I looked for one of 11 crystals of space group P3m1 with an effective electron mass of 0.240 mₑ within 0.030 mₑ, calculating the candidates one by one with PBE in VASP 6.6.1. For each candidate, the band gap is known from earlier work, and I've listed it below.

| candidate | band gap (eV) |
|---|---|
| BaSrCaMgGe2O8 | 3.620 |
| Mg5HgTe4Se2 | 0.650 |
| ZnPbSe2 | 0.747 |
| Rb3BiSbCl9 | 2.763 |
| CdPbS2 | 1.261 |
| Mg2Zn2Cd2Se5S | 1.011 |
| Cd3SnSe2S2 | 0.855 |
| Li3LaAsP | 0.554 |
| YGaO3 | 1.105 |
| SrLiLaTi3O9 | 2.188 |
| MgZn5O6 | 0.974 |

Among crystals of space group P3m1, a larger band gap usually goes with a larger effective electron mass, at least in earlier results. That steered which candidates I picked. The first candidate was Mg5HgTe4Se2, with an effective electron mass of 0.110 mₑ. Too low, so I moved to a crystal with a larger band gap, namely YGaO3 (1.105 eV), which gave 0.262 mₑ. So this is the crystal in question, and the search ended after two runs.